### Finding a chosen mean nearest-neighbour distance among crystals of space group R-3m

Among 12 crystals of space group R-3m, one is wanted with a mean nearest-neighbour distance of 2.217 Å, give or take 0.040 Å. The mean nearest-neighbour distance comes from PET-OMat-S calculations in UPET, run for one candidate at a time. To guide the choice, the mean atomic mass is known for all candidates:

| candidate | mean atomic mass (u) |
|---|---|
| ZrHfV2H8 | 31.64 |
| LiDyS2 | 58.39 |
| CuPt | 129.31 |
| Li4InAuSn2 | 72.12 |
| ZrNbH4 | 31.36 |
| CoCu2Ag | 73.47 |
| Li4BrCl3 | 26.75 |
| GaSb | 95.74 |
| Al3Ir | 68.29 |
| InCuTe2 | 108.39 |
| Bi2SbCl | 143.79 |
| Si7Sn | 39.41 |

In earlier results for crystals of space group R-3m, the ones with a higher mean atomic mass mostly had a larger mean nearest-neighbour distance as well. This serves as a guide for the search.

A first calculation for InCuTe2 yields a mean nearest-neighbour distance of 2.871 Å.

That is too high, so the next candidate has a lower mean atomic mass: ZrHfV2H8, with 31.64 u. It gives 1.883 Å.

Drawing a straight line through the two latest results, the target should lie near a mean atomic mass of 57.59 u. The closest remaining candidate is LiDyS2 (58.39 u), which yields 2.732 Å.

A straight line through the last two results puts the target at a mean atomic mass of about 42.16 u. Of the candidates left, Si7Sn comes nearest, at 39.41 u, and gives 2.406 Å.

Here the search comes to an end. Going by the rule that guided it and the results in hand, the crystal being sought would have a mean atomic mass between 31.64 u and 39.41 u. None of the candidates still untried falls there. For reference, the closest result was 2.406 Å, obtained for Si7Sn.